This search concerns ZrHfO4 (Pc): which strain along [010] under uniaxial stress gives a volume per atom of 11.49 Å³, within 0.01 Å³? Each run is a PBE calculation in VASP. The settings available for the runs are -2, -1, 0, +1 and +2 %, and no others.

The first run, at -2 %, gives 11.33 Å³. The value so far is too low. Since stretching a crystal usually gives it more volume, we move to -1 %, which gives 11.38 Å³.

Following a straight line through the two latest results, the target should lie near +1.2 %. The run at +1 %, the nearest setting, gives 11.48 Å³. This is close enough to 11.49 Å³: 11.48 Å³ at +1 %, found in three runs.